Target band gap for Al2GaBAs4 (P-42m) and the biaxial strain in the (001) plane that yields it

Search for Al2GaBAs4 (P-42m): at what biaxial strain in the (001) plane is the band gap equal to 0.633 eV, within 0.020 eV? Each run is an r2SCAN+rVV10 calculation in VASP. Relaxation of the structures was done earlier, with PBEsol. Runs are available only at -1.2, 0, +1.2 and +2.4 %.

First run: +2.4 %, giving 0.510 eV. The first run used the setting at the end of the range, and its value was too low. Only settings on one side remain. The next run uses 0 % and gives 0.748 eV. By a straight line through the last two results, the target lies near +1.2 %. So the next run is at +1.2 %. It gives 0.629 eV. This is within the tolerance. The search ends.